# Screening crystals of the NiAs type for a prescribed shear modulus

The aim is to find, among 8 crystals of the NiAs type, a crystal whose shear modulus equals 154.3 GPa to within 4.0 GPa. Candidates are evaluated successively by PBEsol calculations with VASP.

Earlier calculations provide the mean nearest-neighbour distance for every candidate, as summarised in the following table.

```
candidate	mean nearest-neighbour distance (Å)
AgPt	2.7700
ZnTe	2.8392
ZnS	2.5215
NbP	2.5149
TiS	2.4493
MoP	2.4424
LaP	3.0215
ZnSe	2.6465
```

Earlier results for crystals of the NiAs type show that those with a larger mean nearest-neighbour distance mostly have a lower shear modulus. This tendency guides the choice of candidates.

The first candidate is ZnSe, with a calculated shear modulus of 11.7 GPa.

The result being too low, the search proceeds to TiS, whose mean nearest-neighbour distance of 2.4493 Å is smaller. It returns 104.5 GPa.

The value lies below the target. The next candidate, MoP, has a smaller mean nearest-neighbour distance of 2.4424 Å and gives 155.8 GPa.

Accordingly, this is the crystal in question, and the search ends here.